Search over 9 crystals that contain lanthanum for a bulk modulus of 52 GPa, within 5 GPa. One PBE calculation per candidate, run in VASP 6.6.1.

The candidates and their mean nearest-neighbour distances, as found in earlier calculations, are as follows.

```
candidate,mean nearest-neighbour distance (Å)
LaP (rock salt),3.02
LaSb (rock salt),3.27
Li2LaGa (Heusler),2.98
LaAs (P6_3/mmc),3.01
La3AlGe (Pm-3m),3.10
La2YScO6 (Pm),2.16
LaSc3N4 (Cmmm),2.32
La4AsN3 (Pm-3m),2.79
LaScAl2O6 (P-3m1),1.95
```

For crystals that contain lanthanum, earlier results link mean nearest-neighbour distance and bulk modulus: where the mean nearest-neighbour distance is larger, the bulk modulus is mostly lower. This sets the order of the search.

1. The search starts at LaP, which gives a bulk modulus of 73 GPa.
2. Above target. Next is LaSb, with a larger mean nearest-neighbour distance of 3.27 Å: 52 GPa.

The result is close enough to 52 GPa, and the search ends with this crystal.